Problem: find the biaxial strain in the (001) plane for which the density of Ta2Nb2Al10CuAg (I4/mmm) is 6.31 g/cm³, within 0.01 g/cm³. Method: calculations with PET-MAD-S 1.6, carried out in UPET 0.3.1. Runs are possible at 0, +1, +2 and +3 % and at no other setting.

A first run is made at 0 %, and it gives 6.50 g/cm³. It is known that stretching a crystal usually lowers its density. Since the value so far is too high, this points the search toward +1 %, and that setting gives 6.41 g/cm³. From a straight line through the two latest points, the target should be near +2.1 %. At +2 %, the nearest possible setting, we get 6.32 g/cm³. The search is therefore complete after three runs, with the result within the tolerance.